Which shear strain between [001] and [010] gives Al4Ga4P7N (Cm) a mean nearest-neighbour distance of 2.2652 Å, within 0.0010 Å? We answer this with PBE calculations in VASP. We restrict the search to 0, +1.2, +2.4 and +3.6 %, since these are the only settings at which a run is possible.

The first run, at 0 %, gives 2.2715 Å.

Our first choice is the setting at one end of the range, and the result is too high. Only one side is left to search. We continue with +2.4 %, which gives 2.2580 Å.

The last two runs, joined by a straight line, put the target at about +1.1 %. We take +1.2 % as the nearest setting and find 2.2649 Å.

This is within the tolerance, so the search stops here.

The following table gathers each of these runs in the sequence we performed them.

| strain (%) | mean nearest-neighbour distance (Å) |
|---|---|
| 0 | 2.2715 |
| 2.4 | 2.2580 |
| 1.2 | 2.2649 |